Among 12 films with (11-20) faces, we look for one whose electron affinity lies within 0.06 eV of 4.00 eV. The calculations use VASP at the LAK level, one candidate at a time. Before these calculations, all structures had been relaxed with PBE.

Each candidate's band gap has already been calculated. The values are summarised in the table below.

| candidate | crystal structure | film | band gap (eV) |
|---|---|---|---|
| Al5B5As8P2(11-20) | – | 9 Å, P at the surface | 0.82 |
| In2PN(11-20) | P3m1 | 3.9 Å | 1.87 |
| NaBiSeS(11-20) | R3m | 8.3 Å | 2.10 |
| AlN(11-20) | wurtzite | 9.4 Å | 3.53 |
| BiSb(11-20) | R3m | 6.7 Å | 0.44 |
| GaInSbAs(11-20) | P3m1 | 8.7 Å | 1.36 |
| Mg4CdSe5(11-20) | R3m | 4.3 Å | 3.29 |
| MgSiN2(11-20) | P3m1 | 9.3 Å | 2.18 |
| Al2SbP(11-20) | R3m | 12.4 Å | 1.04 |
| AlB3N4(11-20) | P3m1 | 6.8 Å | 2.63 |
| Al3Ga2As5(11-20) | R3m | 8.1 Å | 1.61 |
| Al2GaSb3(11-20) | P3m1 | 8.8 Å | 1.08 |

Among films with (11-20) faces, a larger band gap has mostly gone with a smaller electron affinity in earlier results. The search uses this to decide which candidate to try.

1. The calculation for MgSiN2(11-20), the first candidate, yields an electron affinity of 2.77 eV.
2. The last result is short of the target, so the search moves to BiSb(11-20), which has a smaller band gap (0.44 eV). It returns 4.22 eV.
3. From the last two results, a linear estimate places the target at about 0.70 eV in band gap. Among those left, Al5B5As8P2(11-20) is nearest, with 0.82 eV, and returns 4.46 eV.
4. This goes against expectation: Al5B5As8P2(11-20) brings the value further from the target, so factors other than the band gap play a part. The search proceeds. As the value exceeds the target, a crystal with a larger band gap is chosen next. This is GaInSbAs(11-20), at 1.36 eV, and the result is 3.73 eV.
5. A linear estimate from the last two results suggests a band gap of roughly 1.16 eV. The nearest remaining candidate is Al2GaSb3(11-20), at 1.08 eV, which yields 3.85 eV.
6. The last two results, joined by a straight line, indicate a band gap of around 0.73 eV. The closest candidate still available is Al2SbP(11-20) (1.04 eV). Its result is 4.02 eV.

This crystal meets the target of 4.00 eV, which concludes the search after six runs.